Which of 16 crystals of space group R3 has an elastic constant C44 of 72 GPa, within 2 GPa? The elastic constant C44 is calculated with SevenNet-0 in SevenNet 0.13.0 for one candidate at a time.

The table below lists the mean nearest-neighbour distance of every candidate, taken from earlier calculations.

```
candidate   mean nearest-neighbour distance (Å)
LiInSn2O6                                2.0778
MgZrCdGeO6                               1.9921
GaInSn2O6                                2.0935
Sc2AlRuO6                                1.9771
KNaBi2O6                                 2.2245
ScAl2InO6                                1.9375
GaInBi2O6                                2.1247
Y3GaO6                                   2.1190
LaScAlBiO6                               2.0539
Mg2TiSiO6                                1.8738
LaScIn2O6                                2.1489
LaLu2AlO6                                2.0633
Hf2FeNiO6                                2.0513
Lu2ScAlO6                                2.0155
ScAlSnPbO6                               2.0457
ScFeBi2O6                                2.0921
```

Within crystals of space group R3, earlier results link a larger mean nearest-neighbour distance to a smaller value of elastic constant C44 in most cases. The candidates are chosen accordingly.

First, ScAlSnPbO6 is calculated, giving an elastic constant C44 of 50 GPa.

This result is too low, so the next candidate has a smaller mean nearest-neighbour distance: ScAl2InO6, with 1.9375 Å. It gives 81 GPa.

A straight line through the last two results places the target at a mean nearest-neighbour distance of about 1.9689 Å. Of the remaining candidates, Sc2AlRuO6 comes closest with 1.9771 Å, and it gives 72 GPa.

With this result the search for a crystal matching 72 GPa is complete.